# MnBi (NiAs type): maximum atomic spin moment controlled by share of Bi replaced by Sb

A series of LDA calculations with VASP was used to identify the share of Bi replaced by Sb at which the maximum atomic spin moment of MnBi (NiAs type) comes to 2.947 μB, within 0.006 μB. Calculations are available only at the following settings: 0, 6.25, 12.5 and 25 %.

The first run, at 12.5 %, gives 2.927 μB. As the result lies below the target and a single run does not indicate which way to proceed, we tried 25 %, which gives 2.861 μB. Drawing a straight line through the two most recent runs gives an estimate of about 8.7 %. The nearest setting available is 6.25 %, which yields 2.946 μB. This agrees with the target of 2.947 μB within the tolerance, and the search ends after three runs.